## AlN (zinc blende) and the biaxial strain in the (111) plane needed for a target maximum zone-centre phonon frequency without LO shift

At which biaxial strain in the (111) plane does the maximum zone-centre phonon frequency without LO shift of AlN (zinc blende) reach 675 cm⁻¹, within 3 cm⁻¹? Calculations with PW91 in VASP 6.6.1 answer this. Only the settings -2, -1, 0, +1 and +2 % are available for calculation.

At 0 %, the calculation returns 638 cm⁻¹. Too low. To find the direction, we add a run at -2 % and obtain 675 cm⁻¹. The value falls inside the tolerance around the target, which ends the search after two runs.